### MnAlNi2 (Heusler): transverse strain controlled by strain along [001] under uniaxial stress

The aim was to find the strain along [001] under uniaxial stress for which the transverse strain of MnAlNi2 (Heusler) equals -0.66 % within 0.10 %. All runs used PBEsol in Quantum ESPRESSO 7.5. Calculations are available only at the following settings: -3, -1.5, +1.5 and +3 %.

The first setting, -3 %, gives a value of 1.41 %. It is known that a crystal that is stretched in one direction usually shrinks across it. As the value so far was too high, the search moved to -1.5 %, where the result was 0.69 %. A straight line through the last two runs reaches the target at about +1.3 %. The nearest available setting, +1.5 %, gives -0.68 %. The result is within the tolerance, so no further runs were required.